### Which of the crystals of space group P4/mmm has the required density

Target: a density of 7.969 g/cm³, within 0.400 g/cm³, among 11 crystals of space group P4/mmm. Candidates were calculated one by one with LDA in VASP.

Known values of the mean atomic mass for the candidates are as follows.

```
candidate,mean atomic mass (u)
CdPt,153.7
AsTe,101.3
Zr2SbN,79.6
ZnPt,130.2
NaScTe2,80.8
Ti3Al5,34.8
Hf4AgPd,154.7
TiNb,70.4
ZnBi,137.2
HgPt,197.8
Zr3Ag,95.4
```

The choice is guided by earlier results for crystals of space group P4/mmm: in these, a higher mean atomic mass usually comes with a higher density.

For NaScTe2, the first candidate, the density is 5.263 g/cm³. Since the value falls short, we chose AsTe, with a higher mean atomic mass of 101.3 u, and obtained 7.602 g/cm³. This crystal matches the target of 7.969 g/cm³, and the search stops.